For Ti2V2Si3Ge (Pm), we search for the strain along [010] under uniaxial stress that gives a uniaxial stress of -3.00 GPa within 0.30 GPa. The calculations use PET-OMat-S in UPET. The available settings are -2, -1, +1 and +2 %, and no others.

We start at +1 % and obtain 1.00 GPa. So far the result is too high, and more stretching needs more tensile stress. The search therefore continues with -1 % and obtains -1.40 GPa.

From a linear estimate through the last two runs, the target lies at about -2.3 %. The closest setting we can use is -2 %, which gives -2.92 GPa. This is close enough to the target of -3.00 GPa, which ends the search after three runs.